## Finding the share of Pb replaced by Sn that gives PbO (P4/nmm) a chosen lattice parameter a

The aim is to find the share of Pb replaced by Sn at which PbO (P4/nmm) has a lattice parameter a of 4.0431 Å, within 0.0100 Å. Method: PBE+D3(BJ) in VASP. Runs are possible only at the following settings: 0, 25, 50, 75 and 100 %.

A run at 75 % yields 3.8815 Å. Too low. One point gives no direction, so the next run is at 100 %, with 3.8378 Å. The last step moved away from the target, so the search turns to 50 % on the other side. It gives 3.9188 Å. Still short of the target after a step in the right direction. At 25 % the result is 3.9815 Å. A linear estimate from the last two runs puts the target near 0 %. The closest setting, 0 %, gives 4.0367 Å. The result lies within the tolerance, so no further run is needed.